Searching crystals of two elements for a target band gap

We search 9 crystals of two elements for one with a band gap of 5.1 eV, within 0.2 eV. Each candidate is calculated in turn with HSE06 in VASP. All calculations start from structures relaxed with PBEsol. Below, each candidate is shown with its mean atomic mass, which is known beforehand.

```
candidate    structure  mean atomic mass (u)
Ag2O             Pn-3m                  77.2
MgO           wurtzite                  20.2
TaN          rock salt                  97.5
CdCl2             Pnnm                  61.1
HfO2          fluorite                  70.2
CrTe         NiAs type                  89.8
YNi2       cubic Laves                  68.8
MnCd2           P4/mmm                  93.3
Fe2Si3           P-4c2                  39.2
```

The choice is guided by a trend seen in earlier results for crystals of two elements: a higher mean atomic mass mostly means a smaller band gap.

1. We start with YNi2, which gives 0.0 eV.
2. That falls short. A crystal with a lower mean atomic mass is next, namely MgO at 20.2 u, giving 5.1 eV.

The search ends here, since this crystal is the one sought.